Here the maximum zone-centre phonon frequency without LO shift of ThPd2Si2 (I4/mmm) should come out at 403.9 cm⁻¹, within 0.6 cm⁻¹. The unknown is the biaxial strain in the (001) plane. We search for it with SevenNet-l3i5 runs in SevenNet. Only a fixed set of settings is allowed: 0, +0.8, +1.6 and +2.4 %.

At 0 %, the starting point, the value is 399.8 cm⁻¹.

The first setting was the outermost one available. Its value was too low. So the remaining choices all lie on one side. We try +0.8 % next and obtain 404.0 cm⁻¹.

That lies within the tolerance. The search is complete after two runs.